Tuning the shear modulus of AlCo (CsCl type) by pressure

We determine the pressure at which the shear modulus of AlCo (CsCl type) reaches 129.8 GPa, within 1.0 GPa, using PBEsol calculations in VASP 6.6.1. Calculations are available only at 0, 3, 6, 9 and 12 GPa.

Starting at 0 GPa, we obtain 118.8 GPa. Because the first run, at the end of the range, produced a value below the target, the search continued on the only side left. The run at 3 GPa gave 124.6 GPa.

The linear estimate from the last two runs places the target near 5.7 GPa. We run at 6 GPa, the closest available setting, and obtain 130.2 GPa. The value of 130.2 GPa at 6 GPa meets the target. In total, three runs were needed.